# Which strain along a shortest lattice vector under uniaxial stress gives WTeSe (single layer) the minimum direct gap we want

The task is to find the strain along a shortest lattice vector under uniaxial stress at which WTeSe (single layer) has a minimum direct gap of 1.361 eV, within 0.006 eV. I use r2SCAN calculations in the unnamed plane-wave code for it. The available runs cover -0.5, 0, +0.5 and +1 %, with nothing in between.

At 0 %, the first run comes out at 1.377 eV. The value is too high. With only one run I cannot tell the direction, so I try +0.5 % next and get 1.348 eV. Although 1.361 eV falls between the results for the neighbouring settings 0 % and +0.5 %, neither of them comes within the tolerance, so the search ends without a match. Of the two, +0.5 % comes closest with 1.348 eV, and interpolating linearly between them puts the target near +0.28 %.